**Searching crystals of space group R-3c for a target maximum zone-centre phonon frequency without LO shift**

This section looks for a crystal among 12 crystals of space group R-3c whose maximum zone-centre phonon frequency without LO shift is 667.93 cm⁻¹, within 20.00 cm⁻¹. Candidates are calculated one after another with PBEsol in the unnamed code. Each candidate's bulk modulus comes from earlier calculations and is shown in the following table.

\begin{tabular}{lr}
\hline
candidate & bulk modulus (GPa) \\
\hline
Al2O3 & 242 \\
Ga2O3 & 220 \\
Zr3O2 & 194 \\
NbAl5 & 112 \\
Zr3N & 142 \\
CuPd2Sn3 & 113 \\
Sc2O3 & 187 \\
LuScO3 & 141 \\
AgAu2Sn3 & 85 \\
CuAu2Sn3 & 91 \\
In2O3 & 166 \\
LiNbO3 & 152 \\
\hline
\end{tabular}

The choice of candidates follows a pattern seen in earlier results for crystals of space group R-3c: a higher bulk modulus mostly comes with a higher maximum zone-centre phonon frequency without LO shift.

Starting with Al2O3, the calculation gives 730.83 cm⁻¹. The result exceeds the target. Moving to a lower bulk modulus, the next candidate is Ga2O3 (220 GPa), which gives 671.54 cm⁻¹. Here the search is complete. This is the crystal that matches 667.93 cm⁻¹.